Among 11 crystals that contain copper, one is sought whose mean nearest-neighbour distance is 2.68 Å, within 0.03 Å. Each candidate is calculated in turn, using optB88-vdW in CP2K.

The table lists each candidate with its mean atomic mass, which is already known.

| candidate | structure | mean atomic mass (u) |
|---|---|---|
| GaCuS2 | I-42d | 49.3 |
| GaCuSe2 | I-42d | 72.8 |
| InCuTe2 | I-42d | 108.4 |
| AlCu | R-3m | 45.3 |
| CuSbTe2 | R3m | 110.1 |
| TaCu3Se4 | P-43m | 85.9 |
| LiCuH2 | P4/mmm | 18.1 |
| CuBiNF | P3m1 | 76.4 |
| SrCu2Sb2 | P-3m1 | 91.6 |
| GaCuTe2 | I-42d | 97.1 |
| CuRu | WC type | 82.3 |

The choice is guided by earlier results. For crystals that contain copper, those with a higher mean atomic mass mostly show a larger mean nearest-neighbour distance.

The first candidate is TaCu3Se4. Its mean nearest-neighbour distance comes out as 2.48 Å.

Since this is too low, InCuTe2 is chosen next. Its mean atomic mass, 108.4 u, is higher. It gives 2.69 Å.

The value is close enough to 2.68 Å. This crystal is therefore the answer.